At which strain along [110] under uniaxial stress does the volume per atom of SiO2 (rutile) reach 7.826 Å³, within 0.010 Å³? Calculations with r2SCAN+D3(BJ)-ATM in the unnamed code are used to find it. Runs are possible at -1.2, 0, +1.2 and +2.4 % only.

The first run, at 0 %, gives 7.751 Å³. Stretching a crystal usually gives it more volume. With the value too low, +1.2 % is the next setting, and it yields 7.826 Å³. This matches the target within tolerance. Two runs in total.